### Searching crystals of space group P-4m2 for a target minimum direct gap

The task is to find, among 12 crystals of space group P-4m2, a crystal with a minimum direct gap of 0.5 eV, to within 0.1 eV, calculating one candidate at a time with HSE06 in VASP 6.6.1. The geometries used here come from an earlier relaxation with PBE.

Each candidate's mean atomic mass is already available, as listed here:

```
candidate    mean atomic mass (u)
Zn2SeS                      60.45
HfGeO4                      52.52
HfPbO4                      74.95
Al2AsP                      39.96
LaTaO4                      63.98
ZrHf2TiO8                   52.01
Ba2PbP2                    108.76
ScTaO4                      48.32
GaAlN2                      31.18
Zn2TeS                      72.60
Cs2Pb2I3Cl3                116.73
YNbO4                       40.97
```

We lean on earlier results for crystals of space group P-4m2 here, which show that those with a higher mean atomic mass mostly have a smaller minimum direct gap.

Beginning with HfGeO4, we get a minimum direct gap of 2.5 eV. The value lies above the target. A crystal with a higher mean atomic mass should help, so Ba2PbP2 (108.76 u) is next, giving 0.5 eV. So the search stops here, since this crystal is the one we were after, found after two runs.